This section asks which biaxial strain in the (0001) plane gives Co3Sn2S2 (R-3m) a strain normal to the plane of 0.34 %, within 0.06 %, and answers it with PBE calculations in VASP 6.6.1. Calculations can be done at -1, -0.5, +0.5 and +1 % and at no other setting.

A first calculation at +1 % yields −0.59 %.

It is known that a crystal that is stretched in a plane usually gets thinner across it. With the current value too low, the search continues at −0.5 %, which yields 0.31 %. This is within the tolerance, and the search ends.